**Adjustment of share of Sn replaced by V to set the volume per atom of SnSe2 (CdI2 type)**

Problem: find the share of Sn replaced by V at which the volume per atom of SnSe2 (CdI2 type) reaches 20.686 Å³ within 0.400 Å³. The volume per atom is calculated with rev-vdW-DF2 in VASP. The set of permitted settings is restricted to 0, 25, 50, 75 and 100 %.

Run 1: at 50 %, result 23.090 Å³.

Since the result lies above the target and one run fixes no direction, a further run is made at 25 %. It yields 24.466 Å³.

The linear estimate based on the last two runs is 94 %. At 100 %, the nearest setting available, the result is 19.708 Å³.

Assuming a straight line through the last two results, the target lies near 85 %. The run is made at the closest available setting, 75 %, and gives 21.700 Å³.

No available setting meets the tolerance. The target 20.686 Å³ lies between the results for 75 % and 100 %, which are neighbouring settings, but neither result is close enough. The closer of the two is 100 %, with 19.708 Å³. Linear interpolation between the two results reaches the target at about 88 %.